**Screening of films that contain tantalum by density of states near the Fermi level**

Among 10 films that contain tantalum, a crystal with a density of states near the Fermi level of 1.7 states/eV per atom, to within 0.1 states/eV per atom, was sought. Candidates were calculated one after another with PBEsol, using Quantum ESPRESSO 7.5. The table below gives the mean nearest-neighbour distance of every candidate, as known from previous calculations.

```
candidate       crystal structure                    film  mean nearest-neighbour distance (Å)
TaWN2(100)                 Pmn2_1                   9.2 Å                                1.970
TiTa(0001)                      –  9 Å, Ta at the surface                                2.859
Ta2W(010)                    Fmmm                  11.5 Å                                2.739
HfTaC2(110)                P4/mmm                   4.5 Å                                2.197
TaNbN2(10-10)                   –  10 Å, N at the surface                                2.160
Ta2W3(010)                   Fmmm                   9.1 Å                                2.719
TaNiSi(110)          half-Heusler                   7.9 Å                                2.371
Ta2MoSi6(001)                C222                   6.5 Å                                2.555
TiTaC2(110)                P4/mmm                  10.9 Å                                2.119
TaNb2Ru9(0001)              P-3m1                   6.7 Å                                2.649
```

Earlier results for films that contain tantalum showed that those with a larger mean nearest-neighbour distance mostly had a higher density of states near the Fermi level, and this guided the choice of candidates. The search began with TaNbN2(10-10), which gave a density of states near the Fermi level of 0.4 states/eV per atom. Being too low, the result led to the choice of TiTa(0001), a crystal with a larger mean nearest-neighbour distance of 2.859 Å, which yielded 1.7 states/eV per atom. The target was met by TiTa(0001), with a value of 1.7 states/eV per atom, after two runs.